The aim is to find the pressure at which Cd4Te2SeS (Pm) has a mean nearest-neighbour distance of 2.617 Å, to within 0.002 Å. Each trial setting is calculated with PET-MAD-S 1.6 using UPET. Runs are available at 0, 0.5, 1 and 2 GPa and at no other settings.

The first run, at 0 GPa, gives 2.652 Å. The value obtained so far is too high. Since pressure usually brings the atoms closer together, the next run uses 0.5 GPa, which gives 2.642 Å. From the last two results, a linear estimate places the target at roughly 1.75 GPa. The run at 2 GPa, the nearest available setting, yields 2.616 Å. With this result inside the tolerance, we stop after three runs.